Our goal here is a transverse strain of -0.51 % for Ba3HfTi2O9 (Pmm2), within 0.05 %. We vary the strain along [010] under uniaxial stress and calculate each setting with SevenNet-0 in SevenNet. We can only run calculations at -1.6, -0.8, +0.8 and +1.6 %, so those are the settings we have to work with.

The first run, at +0.8 %, gives -0.25 %.

Right now we are too high. Here the physics helps: a crystal that is stretched in one direction usually shrinks across it. That points us to +1.6 %, which gives -0.49 %.

Close enough: the result sits within the tolerance, so the search ends here.